## Setting the minimum direct gap of TaNbN2 (Imm2) by adjusting the biaxial strain in the (001) plane

We want the biaxial strain in the (001) plane at which TaNbN2 (Imm2) has a minimum direct gap of 0.825 eV, give or take 0.020 eV, and find it with PBE in FLEUR. The crystal structures were relaxed beforehand with PBEsol. Only the settings -1.5, 0, +1.5 and +3 % are available for runs.

The search begins with a run at 0 %, giving 0.674 eV. The value is too low, but one run alone does not tell us which way to move. A second run at +1.5 % gives 0.546 eV. On a straight line through the two most recent points, the target would be met at about −1.8 %. The closest available setting, −1.5 %, gives 0.827 eV. The result lies within the tolerance, which ends the search after three runs.